# Crystals that contain niobium screened for a given mean nearest-neighbour distance

Among 11 crystals that contain niobium, one with a mean nearest-neighbour distance of 2.61 Å ± 0.03 Å is to be found. PBEsol calculations in VASP are made for one candidate at a time.

The candidates are listed with their known mean atomic mass.

```
candidate,structure,mean atomic mass (u)
TaNbWP3,Amm2,91.8
Nb3WO8,Immm,49.2
NbMnB2O6,R-3,26.5
NbN,NiAs type,53.5
TaNb3Zn2Ge4Sb2,I4mm,93.7
TaNb5N6,R3,60.8
LiScNbAlO6,Pm,26.8
Ti2Nb2MoN5,Cm,44.8
LiNbBr6,R-3,72.4
TiTaNbC3,P3m1,59.6
TiNbN2,P3m1,42.2
```

Among crystals that contain niobium, a higher mean atomic mass has mostly been found together with a larger mean nearest-neighbour distance in earlier results. The choice of the next candidate was guided by this. TiTaNbC3 is calculated first, and its mean nearest-neighbour distance comes out as 2.19 Å. The result is below the target. TaNb3Zn2Ge4Sb2, whose mean atomic mass is higher (93.7 u), is calculated next, and 2.69 Å is obtained. Fitting a straight line to the last two results gives a mean atomic mass of about 88.2 u. So TaNbWP3 is next, at 91.8 u. Its result is 2.48 Å. Search outcome: no match. According to the guiding rule and the values computed so far, the wanted crystal should have a mean atomic mass in the range 91.8 u to 93.7 u. No candidate left untested falls within this range. The closest value, 2.69 Å, was given by TaNb3Zn2Ge4Sb2.